Control of the share of W replaced by Hf to set the lattice parameter c of W3MoN4 (Pmn2_1)

At which share of W replaced by Hf does W3MoN4 (Pmn2_1) attain a lattice parameter c of 4.947 Å (tolerance 0.010 Å)? This is addressed with r2SCAN calculations performed in the unnamed plane-wave code. Calculations are available only at the following settings: 0, 33.3, 50, 83.3 and 100 %.

An initial run at 50 % gives 5.089 Å. The result is above the target. A single run does not indicate the direction, so 0 % is tested next, giving 4.946 Å. With this result inside the tolerance, the search concludes after two runs. By interpolation, the setting for a value of exactly 4.947 Å is approximately 0.3 %.